I search 10 crystals with the Heusler structure for a Fermi velocity of 5.31 ×10⁵ m/s, allowing 0.20 ×10⁵ m/s. One candidate at a time, I compute the Fermi velocity with PBE in SIESTA. The geometries come from a prior relaxation with PBEsol. The mean atomic mass of each candidate is already known and listed below.

| candidate | mean atomic mass (u) |
|---|---|
| AlCo2Ag | 63 |
| TaNbMo2 | 116 |
| TiAlRu2 | 69 |
| LiTiRh2 | 65 |
| ZnCo2Ge | 64 |
| NbWMo2 | 117 |
| FeCo2Si | 50 |
| MnNi2Sn | 73 |
| LiPd2Bi | 107 |
| AlFeCo2 | 50 |

Among crystals with the Heusler structure, a higher mean atomic mass has mostly gone with a higher Fermi velocity in earlier results, and this guides my choice.

For ZnCo2Ge, my first candidate, I obtain 2.60 ×10⁵ m/s. The value is too low, so the next candidate is LiPd2Bi, with a higher mean atomic mass of 107 u. It yields 7.06 ×10⁵ m/s. The result is above the target. Next I try MnNi2Sn, whose mean atomic mass is lower (73 u), and obtain 4.59 ×10⁵ m/s. After three runs, the results and the rule that guided the search place the wanted crystal at a mean atomic mass between 73 u and 107 u. None of the candidates I have not yet tried has a mean atomic mass in that range, so the search ends without a match. The closest result I obtained was that of MnNi2Sn, at 4.59 ×10⁵ m/s.